This report covers a search among 14 crystals of space group Fm-3m for a density of 4.1 g/cm³ within 0.1 g/cm³. Each candidate is calculated separately with rigid-ion Morse in LAMMPS.

The table below gives the mean atomic mass of every candidate, known in advance.

| candidate | mean atomic mass (u) |
|---|---|
| Sr6SnO8 | 51.49 |
| Ca6GeO8 | 29.41 |
| SrCaSn2O6 | 46.11 |
| Ba2SiGeO6 | 47.14 |
| Ca2ZrTiO6 | 31.52 |
| Ba2ZrGeO6 | 53.45 |
| BaSrTi2O6 | 41.67 |
| Sr6ZrO8 | 49.66 |
| Mg2ZrTiO6 | 28.37 |
| Sr2ZrTiO6 | 41.03 |
| BaCaTi2O6 | 36.91 |
| SrCaTi2O6 | 31.94 |
| Ba2ZrTiO6 | 50.97 |
| Ca2TiSnO6 | 34.27 |

Earlier results for crystals of space group Fm-3m show that those with a higher mean atomic mass mostly have a higher density. This guides the choice of candidates. First candidate: Sr2ZrTiO6. Calculated density: 5.2 g/cm³. The result is too high. Ca2ZrTiO6, with a lower mean atomic mass (31.52 u), follows and gives 4.1 g/cm³. This crystal meets the target, and no further candidates need to be checked.